### Screening crystals of space group P-6m2 that contain nitrogen by Grüneisen parameter

There are 9 crystals of space group P-6m2 that contain nitrogen to choose from. We want one whose Grüneisen parameter is 2.032, within 0.010, and we calculate one candidate at a time with PET-OMAD-S in UPET.

Earlier calculations provide a useful starting point. The table lists the Debye temperature of every candidate.

| candidate | elastic Debye temperature (K) |
|---|---|
| ZrHfN2 | 545.3 |
| TaVN2 | 678.2 |
| ZrTiN2 | 697.0 |
| Ta2MoN3 | 562.3 |
| NbVN2 | 823.9 |
| VWN2 | 638.2 |
| Ta2VN3 | 627.0 |
| Ta2NbN3 | 584.5 |
| TiWN2 | 668.2 |

For crystals of space group P-6m2 that contain nitrogen, earlier results suggest a pattern. Where the Debye temperature is higher, the Grüneisen parameter is mostly smaller. We let this guide the search. The search opens with ZrTiN2, whose Grüneisen parameter turns out to be 1.888. That is too low, so next we pick a crystal with a lower Debye temperature: VWN2, at 638.2 K. It gives 1.597. This is a setback. VWN2 lands further from the target, contrary to the rule of thumb, which shows that the Debye temperature is not the only factor. We keep searching. We are below the target, so the next crystal should have a lower Debye temperature. ZrHfN2 fits, with 545.3 K, and gives 2.032. The result lies within the tolerance, so we have found the crystal we wanted after three runs.